Target mean nearest-neighbour distance of SiGe2 (C2/m): search over pressure

At which pressure does the mean nearest-neighbour distance of SiGe2 (C2/m) reach 2.3383 Å, within 0.0040 Å? Calculations with PBE in GPAW 26.7.0 answer this. The settings open to calculation are 0, 2, 4 and 8 GPa, and no others.

Starting at 0 GPa gives 2.4123 Å. The value so far is too high. Since pressure usually brings the atoms closer together, the next run uses 2 GPa, which gives 2.3914 Å.

The last two runs, joined by a straight line, put the target at about 7.1 GPa. The run at 8 GPa, nearest available, gives 2.3409 Å. The result is within the tolerance, and the search stops.